Of 13 crystals that contain rhenium, the aim was to identify one with a formation energy of -0.57 eV/atom, to within 0.04 eV/atom. The formation energy was obtained with PBE+D3(BJ) in VASP, candidate by candidate. For each candidate, the mean nearest-neighbour distance from earlier calculations is collected in the table below.

```
candidate,structure,mean nearest-neighbour distance (Å)
ReWSe2S2,P-3m1,2.44
Re4TeSe3S4,P3m1,2.47
ReTeSe,P-3m1,2.58
ReW2MoS8,P-6m2,2.40
TiReMo2S8,P3m1,2.40
Ta2ReMoTe4S4,Pm,2.52
Re4Te3S5,Pm,2.46
TiReSe4,P2_1/m,2.51
ReMoS4,Pmmn,2.39
VReMo2S8,Pmm2,2.37
ReTeSe,P-6m2,2.61
ReMoSe2S2,P2_1/m,2.43
ReMo3S8,Imm2,2.39
```

In selecting candidates, I relied on the trend found earlier for crystals that contain rhenium: those with a larger mean nearest-neighbour distance mostly showed a higher formation energy. First, ReTeSe (P-3m1) was calculated, with a result of 0.07 eV/atom. The value exceeded the target, and ReWSe2S2, whose mean nearest-neighbour distance of 2.44 Å was smaller, was calculated next. It gave -0.49 eV/atom. The last two results, joined by a straight line, pointed to a mean nearest-neighbour distance of about 2.42 Å. The nearest remaining candidate, ReMoSe2S2 with 2.43 Å, gave -0.56 eV/atom. With this result the crystal being looked for had been found, after three runs.